# A hunt through crystals that contain oxygen for a given minimum direct gap

This search runs through 11 crystals that contain oxygen, one HSE06+D4 calculation in the unnamed plane-wave code at a time, until a minimum direct gap of 4.3 eV, within 0.1 eV, turns up. We take the structures as relaxed with PBE and do not relax them again.

The mean atomic mass of every candidate is already known, as the table below lists.

| candidate | structure | mean atomic mass (u) |
|---|---|---|
| AlGaIn2O6 | Cm | 42.23 |
| GaCuSiO4 | Cc | 32.19 |
| SiO2 | rutile | 20.03 |
| ZnSiO3 | Ibam | 28.29 |
| MgAlInO4 | R3m | 32.87 |
| AlInCu2O4 | P-3m1 | 41.61 |
| ZnSiO3 | R-3 | 28.29 |
| SrCaO2 | R-3m | 39.92 |
| MgZn7O8 | Pm | 38.12 |
| Cd2SiO4 | Pbam | 45.27 |
| MgZnO2 | P3m1 | 30.42 |

The search draws on a trend in earlier results for crystals that contain oxygen. Those with a higher mean atomic mass mostly show a smaller minimum direct gap.

The first candidate is ZnSiO3 (R-3), and its minimum direct gap comes out at 5.7 eV.

That is too high, so we pick a crystal with a higher mean atomic mass: MgAlInO4, with 32.87 u. It gives 4.3 eV.

This is the crystal the search is after, found after two runs.